# Finding a crystal with a wanted density among crystals of space group Pnma

We calculate the density of 11 crystals of space group Pnma with PET-OMAD-S in UPET, one candidate at a time, until one comes within 0.30 g/cm³ of 5.77 g/cm³. To guide the choice, here is the known mean atomic mass of each candidate.

\begin{tabular}{lr}
\hline
candidate & mean atomic mass (u) \\
\hline
TiRuSi & 59.0 \\
SrH2 & 29.9 \\
MgCO3 & 16.9 \\
Mg2Ge & 40.4 \\
PdGe & 89.5 \\
AgAuS & 112.3 \\
Ta2P3 & 91.0 \\
Ta2As3 & 117.3 \\
LiMgAs & 35.4 \\
ZrPtSi & 104.8 \\
TiNiSi & 44.9 \\
\hline
\end{tabular}

Among crystals of space group Pnma, a higher mean atomic mass has mostly gone with a higher density in earlier results, and the search uses this to choose candidates. First up is Ta2As3. The calculation gives a density of 11.10 g/cm³. We need to come down, so we try TiNiSi, whose mean atomic mass of 44.9 u is lower. The calculation gives 5.82 g/cm³. That matches 5.77 g/cm³ within the tolerance, so this crystal is the one, found after two runs.